### Biaxial strain in the (0001) plane needed for a given density of AlGa5N6 (P31m)

This search looks for the biaxial strain in the (0001) plane at which AlGa5N6 (P31m) has a density of 5.482 g/cm³, within 0.010 g/cm³. Each run uses PET-OMat-S+D3(BJ) in UPET. Runs are available only at -0.75, 0, +0.75 and +1.5 %.

The first run, at 0 %, gives 5.619 g/cm³.

So far the result is too high. Because stretching a crystal usually lowers its density, the search moved to +0.75 %. That run gave 5.553 g/cm³.

The last two runs, joined by a straight line, point to about +1.56 %. The next run is at +1.5 %, the nearest setting. It gives 5.489 g/cm³.

No further runs are needed. The tolerance is met.